To find the pressure that brings the volume per atom of GaCu6Sb (Pmm2) to 13.147 Å³ (within 0.070 Å³), a series of SevenNet-0 calculations was run in SevenNet. Only the following settings can be checked: 0, 5, 10 and 15 GPa.

At 0 GPa, the starting point, the result is 13.726 Å³. The value so far is too high. Since pressure lowers the volume per atom, the next run moves to 5 GPa, which gives 13.165 Å³. This lies within tolerance of the target of 13.147 Å³, and the search ends after two runs.